Adjusting pressure in MoS2 (P6_3/mmc) until the volume per atom matches the target

Goal: a volume per atom of 15.48 Å³ for MoS2 (P6_3/mmc), within 0.07 Å³, by tuning the pressure. Calculations: LDA in CP2K. The settings open to me are 0, 2, 4 and 8 GPa, and nothing else.

Run 1 at 2 GPa: 16.42 Å³. So far the result is too high. I know that pressure lowers the volume per atom, so the next setting to try was 4 GPa. It gave 16.04 Å³. Drawing a straight line through the last two points puts the target near 6.9 GPa. At 8 GPa, the nearest available, the result is 15.45 Å³. That matches 15.48 Å³ within tolerance. Done.